# Target density among crystals of space group P4/mmm

Among 13 crystals of space group P4/mmm, we look for one with a density of 14.72 g/cm³ within 0.50 g/cm³. The density is calculated for one candidate at a time with PBEsol in VASP. The mean atomic mass of each candidate is already known and is listed below.

| candidate | mean atomic mass (u) |
|---|---|
| LiVO2 | 22.5 |
| Sc2BiSb | 105.2 |
| Zr2AuSbO6 | 59.7 |
| Sr2TiMnO6 | 37.4 |
| NiPt2W | 158.2 |
| Sc2PCl3 | 37.9 |
| Mg2ZnPt | 77.3 |
| Al6RhIr5 | 102.2 |
| In2SbN | 91.4 |
| Hf2VRu | 127.2 |
| AlCuPt2 | 120.2 |
| LiMg | 15.6 |
| Ca2ScSbO6 | 34.3 |

Earlier results for crystals of space group P4/mmm show that those with a higher mean atomic mass mostly have a higher density. This guides the choice among the candidates.

The first calculation, for NiPt2W, gives 18.71 g/cm³. Too high a result calls for a lower mean atomic mass. The candidate AlCuPt2, at 120.2 u, gives 14.66 g/cm³. This crystal is the one that was sought. Its value matches the target of 14.72 g/cm³ within the tolerance.